On the strain along [001] under uniaxial stress at which BaGe (Cmcm) attains a prescribed density

At what strain along [001] under uniaxial stress does the density of BaGe (Cmcm) come to 5.489 g/cm³, within a tolerance of 0.006 g/cm³? This is settled by calculations at the PBEsol level in VASP. Calculations are, however, available only at -2, -1, 0, +1 and +2 %, so the answer must be drawn from these settings alone.

We begin at -2 %, which gives 5.524 g/cm³.

Because stretching a crystal usually lowers its density, a value that is too high indicates which side of the range to explore. The next run, at -1 %, yields 5.491 g/cm³.

As this is within the tolerance of the target, the search is complete, having required two runs in all.